Calculations with PBEsol, run in VASP 6.6.1, are used to find the pressure that brings the change in volume per atom of CoRuSi4 (P4/mmm) to -2.033 %, allowing 0.200 % either way. The calculations can only be run at a fixed set of settings, however: 4, 8, 12 and 16 GPa.

The opening run is made at 8 GPa and returns -3.763 %. This is below the target, but one run alone cannot say in which direction to move. A second run at 4 GPa gives -1.996 %. The result is within the tolerance, so the search finishes after two runs. Exactly -2.033 % would come at roughly 4.08 GPa, to judge by interpolating between the runs.